Which pressure gives ZrB2 (P6/mmm) a lattice parameter c of 3.51 Å within 0.01 Å? Calculations with RPBE in VASP 6.6.1 answer this. Runs are restricted to 0, 2.5, 5 and 10 GPa, with no intermediate settings possible.

The search begins at 0 GPa, with a result of 3.56 Å. The value so far is too high. Since pressure usually shortens the lattice parameters, the next run uses 2.5 GPa, which gives 3.55 Å. A linear estimate from the last two points gives about 12.5 GPa. The closest setting available, 10 GPa, gives 3.51 Å. That matches the target of 3.51 Å within the tolerance, and the search stops here.